Which of 16 crystals that contain silicon has a minimum direct gap of 1.363 eV, to within 0.200 eV? To answer this, candidates are calculated one after another with HSE06, using VASP 6.6.1. Prior to these calculations, the crystal structures had been relaxed with r2SCAN.

Each candidate's mean atomic mass, known beforehand, is given in the following table.

```
candidate	structure	mean atomic mass (u)
SnSiO4	P-6m2	35.1
Si2Ge4SnPb	I-4	84.1
Li4SiGeS6	P1	26.7
SiC	Pnnm	20.0
Li2MgSiSe3S	Cm	41.9
MgSiSbAs	I2_12_12_1	62.3
Si3Ge	P2_1/m	39.2
Cu2SiS3	Cmc2_1	41.9
Si3CO8	P3	18.7
Si5Sn	I-4m2	43.2
HfSi3Ge2N8	Cc	37.1
OsSi	P2_13	109.2
HfSiO4	P-3m1	45.1
MgSiP2	I-42d	28.6
HfSiO4	P-42_1m	45.1
BaSrSi	half-Heusler	84.3
```

The choice among the candidates draws on earlier results for crystals that contain silicon, in which those with a higher mean atomic mass mostly have a smaller minimum direct gap.

The search started from Si3CO8, for which the calculated minimum direct gap is 7.700 eV.

The last result is too high, so a crystal with a higher mean atomic mass was taken next: BaSrSi, with a mean atomic mass of 84.3 u. It gave 0.597 eV.

A straight line through the last two results places the target at a mean atomic mass of about 77.2 u. Of the remaining candidates, Si2Ge4SnPb comes nearest, at 84.1 u, and it gave 0.616 eV.

The last result is too low, so a crystal with a lower mean atomic mass was taken next: MgSiSbAs, with a mean atomic mass of 62.3 u. It gave 1.269 eV.

This crystal meets the requirement, and the search is accordingly closed.